# Selecting among crystals of space group P3m1 by elastic constant C33

Goal: an elastic constant C33 of 204.24 GPa, within 4.00 GPa, among 13 crystals of space group P3m1. Candidates are run singly with EAM in LAMMPS. The candidates and their mean nearest-neighbour distances, from earlier calculations:

| candidate | mean nearest-neighbour distance (Å) |
|---|---|
| Ti3Ta2 | 2.9122 |
| CoNi2Pd | 2.5163 |
| Fe3NiPdPt | 2.4437 |
| FeCoPt | 2.5282 |
| Ta2Cu3Ag | 2.6717 |
| TiTaCo | 2.6681 |
| Co3NiCu8Ag4 | 2.5691 |
| Ti2Ta | 2.8253 |
| Co3CuAg2 | 2.5843 |
| Co5Ni2Pt3 | 2.5188 |
| Co2Ni2PdPt | 2.5232 |
| Fe2NiAg | 2.5730 |
| CuAgPt | 2.6551 |

The choice is guided by earlier results for crystals of space group P3m1: where the mean nearest-neighbour distance is larger, the elastic constant C33 is mostly lower.

The first candidate is Co2Ni2PdPt, with an elastic constant C33 of 275.56 GPa.

The value is too high. Ti2Ta, whose mean nearest-neighbour distance is larger at 2.8253 Å, gives 237.15 GPa.

To bring the value down, Ti3Ta2 (mean nearest-neighbour distance 2.9122 Å, so larger) is tried: 207.04 GPa.

This is close enough to 204.24 GPa. The crystal sought has been found after three runs.